Among 8 crystals of three elements, we search for one whose maximum instantaneous d-shell moment is 2.65 μB within 0.10 μB. The candidates are calculated one by one with PBEsol+DMFT, using w2dynamics. Structural relaxation was done beforehand with PBEsol. The calculations assume a paramagnet at 600 K.

The candidates and their maximum lasting d-shell moment, as known from earlier calculations, are these:

| candidate | structure | max. lasting moment of a d shell (μB) |
|---|---|---|
| Mn4Co3Pt | P4/mmm | 3.5 |
| Cd5CuO6 | P31m | 0.9 |
| MnRuGe | P6_3/mmc | 3.1 |
| FeSbO3 | R3c | 4.7 |
| CsFeSb | P4/nmm | 1.7 |
| Fe4SeS5 | C2 | 0.2 |
| FeRh2S4 | C2/m | 0.8 |
| SrMnBi2 | I4/mmm | 4.7 |

For crystals of three elements, earlier calculations show that the maximum instantaneous d-shell moment is mostly larger where the maximum lasting d-shell moment is larger. We made use of this trend when choosing candidates.

The search begins with FeRh2S4. Its maximum instantaneous d-shell moment is 1.75 μB. The last result falls short, so we go to CsFeSb, where the maximum lasting d-shell moment is larger (1.7 μB). The calculation gives 2.29 μB. To bring the value up, we take MnRuGe, which has a larger maximum lasting d-shell moment (3.1 μB). This gives 3.33 μB. It is worth recording how this search ended. The runs completed so far, read alongside the search rule, indicate that the crystal we are looking for should have a maximum lasting d-shell moment between 1.7 μB and 3.1 μB. None of the remaining candidates lies in that window, so the search closes without a result. Of the crystals computed, CsFeSb came closest, with 2.29 μB.